Calculations with PBEsol, performed in FLEUR for one candidate at a time, are used to find which of 12 crystals that contain lead has a minimum direct gap of 2.521 eV to within 0.100 eV. Prior to these calculations, all structures were relaxed with r2SCAN.

Known values of the mean atomic mass are listed for each candidate in the table below.

```
candidate         structure  mean atomic mass (u)
GePbTeS                 R3m                   110
NbRhPb         half-Heusler                   134
PbTeO3               P2_1/m                    77
HfAl2PbO6            P4/mmm                    54
Ca2ZrPbO6             Fm-3m                    47
Pb2SeS                 C2/m                   131
PbS               rock salt                   120
HfTiPb2O6              I4mm                    74
PbTe              rock salt                   167
RbPbBr3    cubic perovskite                   106
CsPbI3     cubic perovskite                   144
Pb2SeS                 R-3m                   131
```

Among crystals that contain lead, a higher mean atomic mass has in earlier results mostly gone with a smaller minimum direct gap, and the selection is guided accordingly.

The first calculation, for NbRhPb, gives 0.993 eV. Since the result is too low, the search moves to a lower mean atomic mass. The candidate PbTeO3, whose mean atomic mass is 77 u, gives 2.481 eV. The search among the crystals is therefore complete, with this crystal meeting the target of 2.521 eV.